We search 12 crystals of space group P-62m for one with a maximum zone-centre phonon frequency without LO shift of 327.6 cm⁻¹ to within 9.0 cm⁻¹. Candidates are calculated one after another using MACE-MPA-0 in MACE 0.3.16. The volume per atom of each candidate is known from earlier calculations and is listed in the following table.

```
candidate   volume per atom (Å³)
TaNb5N6                     10.9
Sc10Si3Ge3                  20.0
TiPdSi                      14.9
ThCdIr                      22.6
LiAg2                       16.9
VGaP                        14.2
Zr6ZnSb2                    21.8
MnAuP                       16.3
Sc6TiTe2                    23.3
K5AgS3                      33.1
Ru6Si2Ge                    13.9
Ni6Sn2P                     13.4
```

For crystals of space group P-62m, earlier results indicate that the maximum zone-centre phonon frequency without LO shift is mostly lower when the volume per atom is larger. The search makes use of this.

For Sc6TiTe2, the first candidate, the maximum zone-centre phonon frequency without LO shift comes out as 184.6 cm⁻¹. The result lies below the target. Moving to a smaller volume per atom, we calculate MnAuP (volume per atom 16.3 Å³) and find 238.8 cm⁻¹. Since the result is too low, the next candidate should have a smaller volume per atom. We choose TaNb5N6, with 10.9 Å³, and obtain 596.6 cm⁻¹. A straight line through the last two results puts the target at a volume per atom of about 15.0 Å³. Of the crystals left, TiPdSi comes nearest, with 14.9 Å³, and gives 346.4 cm⁻¹. The search ends here without a match for the target of 327.6 cm⁻¹. The results obtained so far, read alongside the guiding rule, indicate that the wanted crystal should have a volume per atom between 14.9 Å³ and 16.3 Å³. No candidate that remains untried has a volume per atom in this interval. Of the crystals computed, TiPdSi came closest, with a value of 346.4 cm⁻¹.